### Screening crystals of three elements for band gap

Calculations with revPBE+D3(BJ) in CP2K, carried out for one candidate at a time, are used to find which of 14 crystals of three elements has a band gap of 1.175 eV within 0.100 eV. The candidates and their previously known mean atomic mass are as follows.

```
candidate	mean atomic mass (u)
BiTeCl (P6_3mc)	124
AlIn2N3 (P-3m1)	50
CuAuSb2 (P-3m1)	126
GaIn3As4 (P-43m)	89
Na4BrCl3 (Pm-3m)	35
SrSeO4 (F-43m)	38
K5NaSe3 (P-62m)	51
AuBiSe2 (R-3m)	141
Hg4Te3Se (P-43m)	158
Si3Ge3N8 (Pm)	30
TlAsI4 (Cmmm)	131
AlGa6P7 (R3m)	47
GaAlP2 (Cm)	40
In2CS (R3m)	68
```

In earlier work on crystals of three elements, crystals with a higher mean atomic mass were mostly found to have a smaller band gap. The search uses this tendency to select candidates. The search begins with Hg4Te3Se, whose band gap comes out as 0.000 eV. Since the result is too low, BiTeCl is chosen next for its lower mean atomic mass (124 u). Its calculation yields 1.180 eV. This crystal thus meets the target of 1.175 eV within the tolerance and ends the search after two runs.